Which pressure brings the volume per atom of WSiGe (I4mm) to 13.862 Å³, within 0.040 Å³? r2SCAN calculations in GPAW 26.7.0 are made at several settings to find out. The available settings are limited to 0, 3, 6 and 12 GPa.

A first calculation at 0 GPa yields 14.268 Å³.

So far the value was too high. The next setting, 6 GPa, lies on the side indicated by the fact that pressure lowers the volume per atom. Its result was 13.889 Å³. This meets the target of 13.862 Å³ within the tolerance, and the search stops after two runs.